Finding the biaxial strain in the (001) plane that gives Mg2VInO6 (Cc) the wanted volume per atom

This memo records a search for the biaxial strain in the (001) plane at which Mg2VInO6 (Cc) reaches a volume per atom of 12.19 Å³, give or take 0.02 Å³. All runs use r2SCAN in VASP 6.6.1. Only the following settings can be run: 0, +1, +2 and +3 %.

The first run, at 0 %, gives 11.86 Å³. Status: the value is too low. From physics, stretching a crystal usually gives it more volume. I therefore ran +1 % next, which returned 11.98 Å³. A linear estimate from the last two points puts the target near +2.7 %. I ran the closest setting, +3 %, and got 12.18 Å³. The result is within tolerance of the target, so no further runs are needed. Total: three runs.